### Tuning the volume per atom of TaNbAl4Ni2 (Cm) by pressure

This section searches for the pressure that brings the volume per atom of TaNbAl4Ni2 (Cm) to 13.781 Å³, within 0.040 Å³. All runs use PBEsol in VASP. Our runs are limited to the settings 0, 2.5, 5, 7.5 and 10 GPa.

The first run, at 5 GPa, gives 13.977 Å³.

So far the result is too high. We know that pressure lowers the volume per atom. This points to 7.5 GPa, which yields 13.781 Å³.

This meets the target of 13.781 Å³ within the tolerance, and the search finishes after two runs.